You wanted to know what biaxial strain in the (0001) plane brings the density of NbVCN (P3m1) to 7.176 g/cm³, give or take 0.030 g/cm³. I ran PBEsol calculations in Quantum ESPRESSO to find out. I should mention that I'm limited to -3, -1.5, 0, +1.5 and +3 %, and runs at any other setting aren't possible.

To begin with I did a run at 0 % and got 7.319 g/cm³. Because stretching a crystal usually lowers its density, a value that is too high tells you which side of the range to search. I therefore went to +1.5 % and got 7.160 g/cm³. That falls within the tolerance, so no further runs were needed.